This search goes through 9 crystals that contain vanadium looking for a Debye temperature of 690 K, within 20 K. We run PET-OMAD-S in UPET on one candidate at a time.

The table below collects the volume per atom of each candidate, taken from earlier calculations.

```
candidate,structure,volume per atom (Å³)
V2GaBiO8,P-1,11.402
VMoC2,P-3m1,9.605
TaVWC2,R3m,11.268
Ti2VCN2,P3m1,9.148
VMo2B6,R-3m,8.327
NbVFe2Sb2,P-4m2,16.396
HfTaVN3,P3m1,10.129
K2TaVO6,Fm-3m,11.677
TaVN2,Pmm2,9.579
```

Previous calculations on crystals that contain vanadium show a pattern: where the volume per atom is larger, the Debye temperature is mostly lower. This steers our choice. The first candidate is NbVFe2Sb2, and it gives 333 K. Since we fell short, the next candidate is V2GaBiO8, whose volume per atom is smaller at 11.402 Å³. It comes out at 382 K. That is too low, so we moved to a crystal with a smaller volume per atom: VMo2B6, at 8.327 Å³. It gives 849 K. Drawing a straight line through the two latest results, the target should sit at a volume per atom of roughly 9.374 Å³. Among those left, TaVN2 is nearest at 9.579 Å³. Its result is 677 K. So this is the crystal we were looking for, and the search ends after four runs.